Problem: for Sc3GaO6 (R3), which pressure brings the minimum direct gap to 6.82 eV within 0.01 eV? Each trial is a PBE0 calculation in the unnamed plane-wave code. Before these calculations, the crystal structures were relaxed with PBEsol. The available settings are limited to 0, 5, 10 and 20 GPa.

We begin at 0 GPa and obtain 6.74 eV. The first run, at an end of the range, falls short, so the remaining candidates all lie on one side of it. The next, 10 GPa, yields 6.86 eV. A linear estimate gives about 6.7 GPa. The nearest setting that can be run is 5 GPa. It gives 6.81 eV. Close enough to 6.82 eV, within the tolerance. Done.